Which of 12 crystals of space group R3 that contain oxygen has a band gap of 2.45 eV, within 0.10 eV? I worked through them one at a time with PBE+U calculations in SIESTA 5.4.2. The structures were relaxed beforehand with PBE, not with the method used for these values.

Here are the candidates with their known mean atomic mass:

| candidate | mean atomic mass (u) |
|---|---|
| MgGeSn2O6 | 43.03 |
| Hf2FeCuO6 | 57.24 |
| ScFeBi2O6 | 61.48 |
| Ti2MnCdO6 | 35.91 |
| TiCd2GeO6 | 44.13 |
| Mg2TiGeO6 | 26.51 |
| MgSi2GeO6 | 24.91 |
| Zr2FeCuO6 | 39.78 |
| MgTi2GeO6 | 28.87 |
| TiZn2GeO6 | 34.73 |
| Zn2GeSnO6 | 41.81 |
| MgTi2MnO6 | 27.10 |

For crystals of space group R3 that contain oxygen, earlier results show that those with a higher mean atomic mass mostly have a smaller band gap, so I used that to guide the choice.

1. I started with MgGeSn2O6, which gives 1.89 eV.
2. That is too low. The next candidate has a lower mean atomic mass. It is Ti2MnCdO6, at 35.91 u, and it gives 2.44 eV.

This is the one, and the search ends here.